For CaSe (rock salt), the pressure is varied until the band gap reaches 1.818 eV, within 0.009 eV. Each value comes from LDA in FLEUR MaX-R8.1. Structures come from an earlier relaxation with PBEsol. Only the settings 0, 1, 2 and 4 GPa are available for runs.

At 4 GPa, the calculation gives 1.631 eV.

1 GPa is tried next and gives 1.769 eV. It was the only direction left, because the first run used an extreme setting and its value was too low.

A straight line through the last two runs reaches the target at about -0.1 GPa. The nearest available setting is 0 GPa, which gives 1.817 eV.

The result lies within the tolerance, and the search ends after three runs.